Using GPAW 26.7.0 with HSE06@PBE, we determined which pressure brings the minimum direct gap of Si2GeN4 (R3m) to 4.11 eV, allowing a deviation of 0.01 eV. Structural relaxation had been carried out with r2SCAN before the present calculations. Runs are available at 0, 4, 8 and 16 GPa and at no other settings.

The first run, at 0 GPa, gives 3.97 eV. Since the first run was made at an extreme setting and the value obtained was too low, the remaining settings all lie on one side. Of these, 4 GPa is the next, and it gives 4.04 eV. The last two values, joined by a straight line, point to about 8.0 GPa. Since 8 GPa is the closest available setting, it was used next and gives 4.11 eV. This meets the target within the tolerance, and the search is therefore complete.